The runs below seek the biaxial strain in the (0001) plane at which TiSi2C3 (P3m1) has a minimum direct gap of 1.060 eV, within 0.010 eV. All of them were carried out with PBEsol in Quantum ESPRESSO. Calculations in this data set can be run only at -4.5, -3, -1.5 and 0 %, and no intermediate settings are available.

A first calculation at 0 % returns 1.161 eV. The search began at one end of the settings, where the result turned out too high. Only one direction was left open after that, and the following run, at -3 %, gave 0.989 eV. Drawing a straight line through the two most recent results puts the target at about -1.8 %. The closest setting that can be used is -1.5 %, which gives 1.066 eV. The result falls within the tolerance around the target 1.060 eV, which ended the search after three runs.

Each run mentioned in this section appears in the table below, arranged in the order of execution.

```
strain (%)  minimum direct gap (eV)
0                             1.161
-3                            0.989
-1.5                          1.066
```